This section determines the strain along [001] under uniaxial stress at which Sc3GaInN5 (I4mm) has a volume per atom of 11.489 Å³, to within 0.005 Å³, using SevenNet-0 calculations in SevenNet 0.13.0. Only a fixed set of settings could be run, namely -1, -0.5, 0, +0.5 and +1 %.

At −1 %, the first calculation yielded 11.420 Å³. It is known that stretching a crystal usually gives it more volume. Because the current value was too low, this pointed to 0 % as the next setting, and the run there gave 11.467 Å³. The last two runs, joined by a straight line, point to about +0.47 %. I therefore calculated at +0.5 % and obtained 11.492 Å³. With this value inside the tolerance, I ended the search, having made three runs.

I list the runs here in the order in which they were performed.

```
strain (%),volume per atom (Å³)
-1,11.420
0,11.467
0.5,11.492
```